Which strain along [111] under uniaxial stress gives BeS (zinc blende) a density of 2.39 g/cm³, within 0.01 g/cm³? This is determined with PBE in GPAW. No settings other than -3, -1.5, 0, +1.5 and +3 % are available for runs.

The search starts at 0 %, with a result of 2.34 g/cm³.

The value so far is too low. Since stretching a crystal usually lowers its density, the next run uses −1.5 %, which gives 2.36 g/cm³.

A linear estimate through the last two results gives about −3.8 %. Nearest available is −3 %: 2.39 g/cm³.

This meets the target within the tolerance. The search ends after three runs.